# Adjustment of biaxial strain in the (001) plane to meet a volume per atom specification for SiGeO4 (I4_1md)

This memo reports a search for the biaxial strain in the (001) plane at which SiGeO4 (I4_1md) has a volume per atom of 8.26 Å³, to within 0.04 Å³. All runs use PET-OMAD-S in UPET 0.3.1. Runs are available only at -3, -1.5, 0, +1.5 and +3 %.

At -1.5 %, the starting point, the result is 8.45 Å³. So far the value is too high, and stretching a crystal usually gives it more volume. On that basis -3 % is next. Outcome: 8.28 Å³. Since this is within tolerance, the search ends after two runs.